The question is at which thickness of a film with (110) faces the surface energy of RuSi (CsCl type) comes to 1.91 J/m², within 0.01 J/m². The runs use PET-OMAD-S in UPET. The available settings are 4.1, 6.2, 8.2 and 10.3 Å. No other setting can be run.

First run at 10.3 Å. Result: 1.78 J/m². The first run used a setting at one end of the range. Its value was too low. Only settings on one side remain. The next run uses 6.2 Å. It gives 1.83 J/m².

The direction was right. The next run is at 4.1 Å, further along. Result: 1.91 J/m². The setting 4.1 Å gives 1.91 J/m², which meets the target. The search used three runs.